### A target density among crystals of space group P-4m2 that contain chlorine

Which of 12 crystals of space group P-4m2 that contain chlorine has a density of 4.378 g/cm³, within 0.100 g/cm³, is determined by calculating the density for one candidate at a time with PBE+D3(BJ) in VASP.

The mean atomic mass is already known for each candidate and is listed below.

\begin{tabular}{lr}
\hline
candidate & mean atomic mass (u) \\
\hline
ZnHgCl4 & 68.0 \\
LiAlCl4 & 29.3 \\
CdCl2 & 61.1 \\
ZnCuCl4 & 45.1 \\
HgICl & 121.0 \\
CdHgCl4 & 75.8 \\
CuHgCl4 & 67.7 \\
BeCuCl4 & 35.7 \\
MgHgCl4 & 61.1 \\
MgCl2 & 31.7 \\
CuAgCl2 & 60.6 \\
CaHgCl4 & 63.7 \\
\hline
\end{tabular}

Earlier results for crystals of space group P-4m2 that contain chlorine show that those with a higher mean atomic mass mostly have a higher density. For crystals of space group P-4m2 that contain chlorine, this is used to guide the choice. A value of 4.112 g/cm³ is calculated for the first candidate, CaHgCl4. As the last value lies below the target, ZnHgCl4, with a higher mean atomic mass of 68.0 u, follows. It yields 4.279 g/cm³. This is the crystal that was looked for. The search is concluded after two runs.